**Screening single layers for a target ionisation energy**

Using LDA in GPAW, I went through 12 single layers one at a time to find one with an ionisation energy of 6.100 eV, allowing 0.070 eV. The band gap of each candidate was already known from earlier calculations:

\begin{tabular}{lr}
\hline
candidate & band gap (eV) \\
\hline
Hf2Se3S & 0.4 \\
B3P2N & 0.8 \\
SnS & 1.2 \\
GaGeTe & 1.1 \\
GePbS2 & 1.3 \\
AlTe & 1.5 \\
SnTe & 0.5 \\
HC & 3.4 \\
Al4Te2SeS & 1.6 \\
GaSe & 2.2 \\
PtO2 & 1.7 \\
SnSe & 0.5 \\
\hline
\end{tabular}

I relied on a trend seen in earlier results for single layers: a larger band gap mostly came with a higher ionisation energy.

First I calculated SnTe. Its ionisation energy was 4.068 eV. That was too low, so I took a crystal with a larger band gap next: GaSe, with a band gap of 2.2 eV. It gave 6.060 eV. The result was within the tolerance, so the search among the crystals ended here after two runs.